The aim was to find the share of As replaced by P for which the lattice parameter a of AlAs (rock salt) equals 5.15 Å within 0.01 Å. All runs used r2SCAN in VASP 6.6.1. Calculations are available only at the following settings: 0, 25, 50, 75 and 100 %.

The first run, at 75 %, gives 5.10 Å. As the result lies below the target and a single run does not indicate which way to proceed, we tried 100 %, which gives 5.04 Å. The straight line through the last two points meets the target at roughly 54 %. We therefore ran 50 %, the nearest available setting, and obtained 5.15 Å. The result is within the tolerance, so no further runs were required.